### Screening crystals of space group Fm-3m for a target maximum zone-centre phonon frequency without LO shift

Which of 13 crystals of space group Fm-3m has a maximum zone-centre phonon frequency without LO shift of 229 cm⁻¹, within 30 cm⁻¹? To find out, the maximum zone-centre phonon frequency without LO shift is calculated with PBEsol in the unnamed code, one candidate at a time. What earlier calculations tell us about the volume per atom of the candidates is summarised in this table.

```
candidate   volume per atom (Å³)
Cs2AgBiCl6                  30.4
Ba2SiGeO6                   11.3
TaNb3                       17.6
La2TiCdO6                   13.1
Ba2TiMoO6                   12.7
Ba2LaSbO6                   16.0
Sr2SiGeO6                   10.3
LuNbPb2O6                   14.1
Na3Bi                       27.5
InCu6Sn                     13.7
Ca2SiGeO6                    9.7
Al7Pt                       15.4
Zn2Ni6C                     10.4
```

Earlier results for crystals of space group Fm-3m offer a useful guide: among them, a larger volume per atom mostly goes with a lower maximum zone-centre phonon frequency without LO shift. That pattern shapes the choice of which candidate to try.

1. First in line is LuNbPb2O6, with a calculated maximum zone-centre phonon frequency without LO shift of 836 cm⁻¹.
2. Being too high, the result points towards a larger volume per atom, so Na3Bi is tried next. Its volume per atom is 27.5 Å³, and it yields 156 cm⁻¹.
3. That is too low, so the next candidate should have a smaller volume per atom: TaNb3, with 17.6 Å³. It gives 210 cm⁻¹.

This is within the tolerance of the target value, so this crystal is the answer.